For Au (fcc), the density is to be brought to 19.686 g/cm³, within 0.030 g/cm³, by varying the pressure. Calculations with PBEsol in VASP supply the values. Calculations are available only at 0, 1.5, 3, 4.5 and 6 GPa.

The first run, at 0 GPa, gives 19.237 g/cm³. So far the result is too low. It is known that pressure raises the density. The search therefore moves to 1.5 GPa, which gives 19.397 g/cm³. A straight line through the last two runs reaches the target at about 4.2 GPa. The nearest available setting is 4.5 GPa, which gives 19.701 g/cm³. The search ends here, after three runs. The result is within the tolerance.

The runs described above are listed below in the order in which they were made.

```
pressure (GPa)	density (g/cm³)
0	19.237
1.5	19.397
4.5	19.701
```